A prescribed minimum direct gap for MgZn2CdSi2O8 (C2) and the biaxial strain in the (010) plane required to reach it

It is asked at which biaxial strain in the (010) plane the minimum direct gap of MgZn2CdSi2O8 (C2) reaches 5.28 eV, within 0.01 eV. The question is answered by calculations with PBE0@PBE in GPAW 26.7.0. Prior to these calculations, the structures had been relaxed with r2SCAN. The settings open to calculation are restricted to -1.5, -1, -0.5 and 0 %.

A value of 5.25 eV results from the first run, at -0.5 %. This value is too low. Since a single run does not show in which direction to proceed, a second run is made at -1 %. It gives 5.28 eV. Since this falls within the tolerance, the search is complete, two runs having been made.